### The effective hole mass of crystals of three elements and a search for a target value

We look for an effective hole mass of 0.4 mₑ, within 0.1 mₑ, among 12 crystals of three elements. The effective hole mass is calculated with optB88-vdW in CP2K 2026.2, one candidate at a time. The structures used here come from an earlier relaxation with r2SCAN+D3(BJ).

The table below lists the minimum direct gap for every candidate, taken from earlier calculations.

| candidate | minimum direct gap (eV) |
|---|---|
| W4SeS7 (Cm) | 1.54 |
| HfSnS4 (P-3m1) | 1.77 |
| Sb2S2O (C2/m) | 1.22 |
| SrPbF4 (P4/nmm) | 4.32 |
| Ga5InTe6 (Cm) | 0.89 |
| Mo2Se3S (Pmn2_1) | 1.28 |
| W3Se2S4 (Cm) | 1.42 |
| Ga3InSe4 (Cm) | 0.62 |
| Zr2HfS6 (P-3m1) | 1.52 |
| W2Se3S (Pmc2_1) | 1.30 |
| CaPbF4 (P4/nmm) | 4.33 |
| WAsBr (P6_3mc) | 0.98 |

Earlier results for crystals of three elements show that those with a larger minimum direct gap mostly have a larger effective hole mass. We use this to guide the choice. We start with WAsBr. The result is 1.4 mₑ. The result is too high. We move to a smaller minimum direct gap and take Ga3InSe4 (0.62 eV). It gives 0.2 mₑ. A straight line through the last two results puts the target at a minimum direct gap of about 0.68 eV. Of the crystals left, Ga5InTe6 comes nearest, at 0.89 eV. It gives 0.4 mₑ. That is close enough to 0.4 mₑ. This crystal is the one we wanted.